**Finding the thickness of a film with (001) faces that gives BaSi (Cmcm) a chosen surface energy**

This section searches for the thickness of a film with (001) faces that gives BaSi (Cmcm) a surface energy of 0.482 J/m², within 0.004 J/m², using PBE in VASP. The available settings are 6.2, 8.3, 10.4 and 12.5 Å. Calculations at any other setting cannot be requested.

A first run at 8.3 Å yields 0.538 J/m². The value is too high. With only one run we cannot tell the direction, so we try 10.4 Å next and get 0.515 J/m². That step helped but did not reach the target. A run further on, at 12.5 Å, gives 0.480 J/m². Since this is close enough to 0.482 J/m², within the tolerance, no further runs are needed. The search took three runs in total.

For reference, all of the runs are collected here in the order they were carried out.

| thickness (Å) | surface energy (J/m²) |
|---|---|
| 8.3 | 0.538 |
| 10.4 | 0.515 |
| 12.5 | 0.480 |